Which of 8 films with (110) faces has a net spin moment per atom of 1.225 μB, within 0.090 μB? Candidates are calculated one after another with r2SCAN+rVV10 in the unnamed code. Structural relaxation preceded these calculations and was done with PBE. Known values of the density of states near the Fermi level from earlier calculations are collected for all candidates here.

| candidate | crystal structure | film | DOS within 0.2 eV of the Fermi level (states/eV per atom) |
|---|---|---|---|
| Fe4Ni(110) | I4/m | 13.5 Å | 0.760 |
| Co(110) | fcc | 5.0 Å | 1.045 |
| TiZn2Ni2Au(110) | P4mm | 8.4 Å | 0.577 |
| ScTaCo2(110) | P4/mmm | 13.1 Å | 0.538 |
| Al2CoRh(110) | P4/mmm | 10.4 Å | 0.297 |
| MnCo2Ni(110) | Pmm2 | 4.1 Å | 0.740 |
| MnFeNi(110) | I4mm | 6.9 Å | 0.666 |
| Co2PdPt(110) | Pmmm | 6.5 Å | 0.898 |

Among films with (110) faces, a higher density of states near the Fermi level has mostly gone with a larger net spin moment per atom in earlier results, and the search uses this to choose.

For Co(110), the first candidate, the calculation gives 1.887 μB.

Too high a value calls for a lower density of states near the Fermi level. The candidate Co2PdPt(110), with 0.898 states/eV per atom, is calculated next and gives 1.250 μB.

The search ends here, since this crystal meets the target of 1.225 μB.